## Screening crystals of space group P3m1 that contain selenium by their formation energy

We have 9 crystals of space group P3m1 that contain selenium. We want one with a formation energy of −0.953 eV/atom, give or take 0.030 eV/atom. Each candidate is calculated separately with r2SCAN+SOC in the unnamed plane-wave code.

Here is a table of the mean nearest-neighbour distance for all candidates. The values come from earlier calculations.

| candidate | mean nearest-neighbour distance (Å) |
|---|---|
| CaZrSeC | 2.262 |
| CdHgSnSe3 | 2.694 |
| ZnCdHgSe3 | 2.556 |
| MgPb5Te3Se3 | 2.884 |
| Hg4SeS3 | 2.571 |
| ZrZnSeC | 2.184 |
| Cd4SeS3 | 2.559 |
| Ca3SiSe | 2.962 |
| ZrCdSeC | 2.223 |

Earlier results for crystals of space group P3m1 that contain selenium show a trend. Those with a larger mean nearest-neighbour distance mostly have a lower formation energy. We use this to guide our choice.

Our first choice is CaZrSeC. For it we obtain −0.658 eV/atom. The value lies above the target. The next candidate should have a larger mean nearest-neighbour distance. ZnCdHgSe3 has 2.556 Å, and it gives −0.601 eV/atom. The result for ZnCdHgSe3 is a surprise. It lies further from the target, although the mean nearest-neighbour distance suggested otherwise. The mean nearest-neighbour distance is not the only factor. The search continues. As the value was above the target, MgPb5Te3Se3 was calculated next, having a larger mean nearest-neighbour distance, 2.884 Å. It gave −0.477 eV/atom. With MgPb5Te3Se3, we got further from the target. The rule of thumb did not work here. Other things besides the mean nearest-neighbour distance matter. The search goes on. Since the result exceeds the target, Ca3SiSe follows, with a larger mean nearest-neighbour distance of 2.962 Å, and yields −0.960 eV/atom. That is a match. The crystal meets the target of −0.953 eV/atom, and the search ends after four runs.